Finding a crystal with a wanted density among crystals that contain nitrogen

Using PET-OMat-S in UPET 0.3.1, we will calculate the density of 10 crystals that contain nitrogen one by one until we find one at 11.45 g/cm³, allowing a deviation of 0.30 g/cm³. To guide the choice, the table below gives the known mean atomic mass for every candidate.

```
candidate           mean atomic mass (u)
In2BN3 (P6_3mc)                     47.1
GaCo2NiN (P4/mmm)                   52.1
Sr2NbGaN4 (P4mm)                    49.2
Ta2NbWMo2C3N3 (Cm)                  75.7
Mn2N (Pbcn)                         41.3
Ga4InN5 (R-3m)                      46.4
ZrTa2N3 (P-6)                       82.5
MgGeN2 (Ima2)                       31.2
VPbSbN (P3m1)                       98.5
Hf4C2N (I-4m2)                     107.4
```

Earlier results for crystals that contain nitrogen show that those with a higher mean atomic mass mostly have a higher density. We can use this to guide the choice. Starting with GaCo2NiN, the calculation yields 8.16 g/cm³. That falls short, so the next candidate is ZrTa2N3, with a higher mean atomic mass of 82.5 u. Its result is 11.33 g/cm³. This is the crystal we were looking for, so the search is finished.